Finding the biaxial strain in the (001) plane that gives La3InN (Pm-3m) a desired density

For La3InN (Pm-3m), we searched for the biaxial strain in the (001) plane that brings the density to 6.78 g/cm³, allowing a deviation of 0.01 g/cm³, using r2SCAN as implemented in VASP. Runs are available at -3, -2, -1 and 0 % and at no other settings.

Our first calculation was done at 0 %. It yields 6.68 g/cm³. The value so far is too low. Since stretching a crystal usually lowers its density, the next run moved to -2 %, which gave 6.87 g/cm³. A straight line through the last two runs reaches the target at about -1.1 %. The nearest available setting is -1 %, which gives 6.78 g/cm³. This is within the tolerance of the target value, so the search ends here after three runs.